The target is a minimum direct gap of 1.707 eV for NaMgAs (P4/nmm), within 0.006 eV, and the setting to find is the strain along [001] under uniaxial stress. The runs used HSE06@PBE in GPAW. Structure relaxation was done earlier, with PBE. We can only run the calculations at -1.5, -0.75, 0, +0.75 and +1.5 %.

The first run, at 0 %, gives 1.643 eV. The value lies below the target. To learn which way to go, a second run was made at +0.75 %, giving 1.611 eV. A linear estimate through the last two runs gives about -1.50 %. -1.5 % is the nearest setting there, with 1.705 eV. The result is within the tolerance. The search is finished after three runs.